The question is which biaxial strain in the (010) plane brings the mean nearest-neighbour distance of W2MoO9 (Cmmm) to 1.9168 Å, within 0.0010 Å. It is answered with PET-OMAD-S in UPET. Values are available at -1, 0, +1 and +2 %. Other settings have no entries.

At 0 %, the first run gives 1.9007 Å.

The value so far is too low. Since stretching a crystal usually moves its atoms apart, the next run uses +2 %. It gives 1.9162 Å. The result is within the tolerance, so no further run is needed.